### The biaxial strain in the (001) plane required for a given density of GeSnSb4Te8 (Cm)

This entry determines the biaxial strain in the (001) plane at which GeSnSb4Te8 (Cm) attains a density of 6.413 g/cm³, within a tolerance of 0.020 g/cm³. The calculations use PET-OMat-S+D3(BJ) and were run in UPET. The available settings are restricted to -2.4, -1.2, 0, +1.2 and +2.4 %, and no intermediate values can be computed.

At +1.2 %, the starting point, the result is 6.123 g/cm³. At this stage the result is too low. It is known that stretching a crystal usually lowers its density, and the search therefore moves to -1.2 %, where the value is 6.367 g/cm³.

The direction was right, the distance too small. A run at -2.4 %, beyond the last setting, gives 6.471 g/cm³. For the neighbouring settings -2.4 % and -1.2 %, the results lie on either side of the target of 6.413 g/cm³. Neither is close enough to it. A linear estimate puts the target at about -1.7 %, and the closest of the available settings is -1.2 %, which gives 6.367 g/cm³.